The share of Sr replaced by Ca at which Sr2BrN (R-3m) reaches a target maximum zone-centre vibration frequency

For Sr2BrN (R-3m), we search for the share of Sr replaced by Ca that gives a maximum zone-centre vibration frequency of 424 cm⁻¹ within 3 cm⁻¹. The calculations use PET-OMAD-S in UPET. Calculations are possible at 0, 25, 50, 75 and 100 % and at no intermediate or further settings.

We start at 100 % and obtain 447 cm⁻¹. A first result above the target at the outermost setting leaves only one direction open. The search therefore turns to 75 % and finds 436 cm⁻¹. A straight line through the last two runs reaches the target at about 48 %. The nearest available setting is 50 %, and it gives 425 cm⁻¹. This is close enough to the target of 424 cm⁻¹, which ends the search after three runs.